The question is which biaxial strain in its plane brings the minimum optical phonon frequency of IrO2 (single layer) to 382.2 cm⁻¹, within 0.7 cm⁻¹. Calculations with MACE-MPA-0 in MACE answer it. The set of possible settings is limited to 0, +0.5, +1 and +2 %.

At 0 %, the first result is 385.7 cm⁻¹.
The first setting lay at the edge of the range. The resulting value was too high. The search could only continue in one direction. It continued with +1 %. The value there is 379.2 cm⁻¹.
Fitting a straight line to the last two points puts the target at about +0.54 %. The run at +0.5 %, the nearest option, gives 382.6 cm⁻¹.
This meets the target of 382.2 cm⁻¹ within the tolerance. The search stops after three runs.